**Which of the crystals that contain gallium has the required formation energy**

We seek, among 13 crystals that contain gallium, a crystal whose formation energy is -2.0344 eV/atom to within 0.0900 eV/atom. Each candidate is calculated in turn using SevenNet-l3i5 in SevenNet 0.13.0.

From earlier calculations, the candidates have the following volume per atom:

```
candidate    structure  volume per atom (Å³)
Ga3Ni2           P-3m1                14.102
Cs4NbGaBr12       R-3m                40.070
TaGa6W            C2/m                15.515
Sc4AlGa3O12         R3                10.840
MgGaInO4          Imma                12.038
Mg3Ga2Pt3         Pmm2                16.118
GaInS2            I222                23.904
Ga2SbAs          P-4m2                26.604
GaIn2Te2Se        P3m1                27.991
AlGa2InO6           R3                10.409
AlGaO3            R-3c                 9.511
GaRu3         P6_3/mmc                14.103
Al2Ga3AsP4        Imm2                21.277
```

In earlier results for crystals that contain gallium, crystals with a larger volume per atom mostly have a higher formation energy. This rule, which applies to crystals that contain gallium, directs the search.

The first candidate is TaGa6W. Its formation energy comes out as -0.0408 eV/atom.

The value exceeds the target, so the choice moves to a smaller volume per atom. AlGaO3 (9.511 Å³) gives -2.3276 eV/atom.

The line through the two most recent results reaches the target near a volume per atom of 10.281 Å³. We take AlGa2InO6 (10.409 Å³) and obtain -2.0227 eV/atom.

The search therefore ends with this crystal.